The uniaxial strain along z at which the shortest interatomic distance of TiO2 (rutile) reaches 1.934 Å, within 0.001 Å, was determined from LDA calculations performed with the unnamed plane-wave code. Runs can be performed only at the settings 0, +0.6, +1.2 and +3 %, and no intermediate values are accessible.

A first run at 0 % gave 1.928 Å. The value obtained so far was too low. Since stretching a crystal usually moves its atoms apart, the search moved to +1.2 %, which gave 1.939 Å. A straight line through the last two runs reaches the target at about +0.65 %. The nearest available setting, +0.6 %, gave 1.934 Å. This is within the tolerance, and the search was therefore ended.